The question addressed by these r2SCAN calculations in VASP 6.6.1 is at which biaxial strain in the (0001) plane the mean nearest-neighbour distance of MgHf2ZnO6 (R3) equals 2.0076 Å, within a tolerance of 0.0020 Å. Only the settings -2.4, -1.6, -0.8 and 0 % were available for the runs.

At 0 %, the first calculation gives a value of 2.0280 Å. At this point the result is too high. It is known that stretching a crystal usually moves its atoms apart. This points the search toward -0.8 %, where the value is 2.0194 Å. According to a straight line through the previous two runs, the target lies at about -1.90 %. At -1.6 %, the setting closest to this, the calculation gives 2.0111 Å. Since the change was in the right direction but too small, the next calculation goes further, to -2.4 %, and gives 2.0029 Å. Both neighbouring settings, -2.4 % and -1.6 %, miss the tolerance, although the target of 2.0076 Å lies between their results. The search therefore reports -1.6 % as the closest, with 2.0111 Å. Interpolating linearly between the two results gives an estimate of about -1.94 %.